For Ga2SbP (P-4m2), the share of Ga replaced by In is sought at which the volume per atom equals 26.6 Å³ to within 0.3 Å³. The calculations use SevenNet-l3i5 in SevenNet. Runs may be made at 0, 25, 50, 75 and 100 %. No other settings are possible.

The first run, at 75 %, gives 29.6 Å³. As the value is above the target and one run cannot show the direction, the next run is at 50 %. The result is 28.0 Å³. Drawing a straight line through the last two results places the target at about 28 %. The run is made at 25 %, the nearest setting, and gives 26.4 Å³. Since this is within the tolerance, the search is closed, having taken three runs in total.

A summary of the runs, in the sequence in which they were made, is given below.

| share replaced (%) | volume per atom (Å³) |
|---|---|
| 75 | 29.6 |
| 50 | 28.0 |
| 25 | 26.4 |